This search determined the number of layers at which the electron affinity of AuBr (P4_2/ncm) equalled 3.74 eV within 0.02 eV, using PBE+D3(BJ) in the unnamed plane-wave code. Calculations could be carried out only at 1, 2, 3 and 5 layers.

At 3 layers, the starting point, the result was 3.68 eV. With the result too low and no direction yet known, the next run was placed at 2 layers. It gave 3.61 eV. The result had moved away from the target. A run on the opposite side, at 5 layers, gave 3.73 eV. This met the tolerance, and the search stopped after three runs.

The runs were entered in the following table in the order in which they were performed.

```
layers  electron affinity (eV)
3                         3.68
2                         3.61
5                         3.73
```